For FeNi (P4/mmm), the biaxial strain in the (100) plane is sought at which the volume per atom equals 11.53 Å³ within a tolerance of 0.04 Å³. The calculations use SevenNet-l3i5 in SevenNet 0.13.0. At settings other than -1.5, 0, +1.5 and +3 %, no runs could be done.

At 0 %, the first calculation yields 11.26 Å³. The current result is too low, and stretching a crystal usually gives it more volume. This fixes the side on which the next setting is chosen. At +3 % the calculation gives 11.64 Å³.

A straight line through the last two runs reaches the target at about +2.1 %. The nearest available setting is +1.5 %, which gives 11.44 Å³. Between the adjacent settings +1.5 % and +3 % the result passes the target of 11.53 Å³ without either value lying within the tolerance. The nearest result is that of +1.5 %, 11.44 Å³. Interpolating linearly, the target would be reached at about +2.2 %.